Sought: a crystal among 10 crystals of space group Pmm2 that contain oxygen whose longitudinal speed of sound is 6.102 km/s, within 0.060 km/s. The longitudinal speed of sound is obtained with SevenNet-l3i5 in SevenNet, for one candidate at a time.

For all candidates, the mean atomic mass is known beforehand. The values are listed below.

```
candidate	mean atomic mass (u)
Li2TaNbO6	38.37
Cs2TaNbO6	63.57
KLaHf2O6	63.10
KLaZr2O6	45.64
SrCaZr2O6	40.61
BaHf2SnO6	70.90
Sr2ZrHfO6	54.09
BaCaZr2O6	45.59
SrZr2PbO6	57.33
NaYZr2O6	39.03
```

For crystals of space group Pmm2 that contain oxygen, earlier results indicate that the longitudinal speed of sound mostly falls as the mean atomic mass rises. Candidates were therefore chosen on this basis.

The first candidate is BaCaZr2O6, and its longitudinal speed of sound comes out as 6.367 km/s.

The last value lies above the target. Moving to a higher mean atomic mass, KLaZr2O6 (45.64 u) is calculated, and 6.404 km/s is obtained.

The result for KLaZr2O6 does not follow the rule of thumb and lies further from the target. Other factors besides the mean atomic mass evidently play a part. The search continues. Since the value is too high, a candidate with a higher mean atomic mass is chosen. SrZr2PbO6 (57.33 u) gives 5.438 km/s.

A crystal with a lower mean atomic mass is required, as the last value is too low. Sr2ZrHfO6, whose mean atomic mass is 54.09 u, yields 6.127 km/s.

The target of 6.102 km/s is matched within the tolerance by this crystal, and the search was closed after four runs.